**Dependence of the density of Al4C3 (R-3m) on the biaxial strain in the (10-10) plane**

The question here is which biaxial strain in the (10-10) plane gives Al4C3 (R-3m) a density of 3.03 g/cm³, within 0.01 g/cm³. It is answered by a series of PBEsol calculations in SIESTA. Calculations are available only at the settings -3, -2, -1 and 0 %.

The search begins at 0 %, where the result is 2.94 g/cm³. It is established that stretching a crystal usually lowers its density. Since the value so far is too low, the search moved to -2 %, where the calculation gave 3.03 g/cm³. That result is within the tolerance, and the search is complete after two runs.